# The biaxial strain in the (0001) plane needed for a given in-plane stress of CdIr4 (R-3m)

The aim is an in-plane stress of -8.1 GPa for CdIr4 (R-3m), within 1.0 GPa, by changing the biaxial strain in the (0001) plane. Each setting was calculated with PBEsol, using VASP 6.6.1. Keep in mind that we can only run the calculations at -1.5, -0.75, +0.75 and +1.5 %, so the answer has to be one of those settings.

A first run at -1.5 % gives -10.6 GPa. The current result is too low, and more stretching needs more tensile stress. Putting those two together, the next setting to try was -0.75 %. It gave -5.1 GPa. Neither -1.5 % nor -0.75 % gives a value within the tolerance, although the target of -8.1 GPa lies between their results and they are adjacent settings. The closest is -1.5 %, with -10.6 GPa. A linear estimate places the target at about -1.16 %.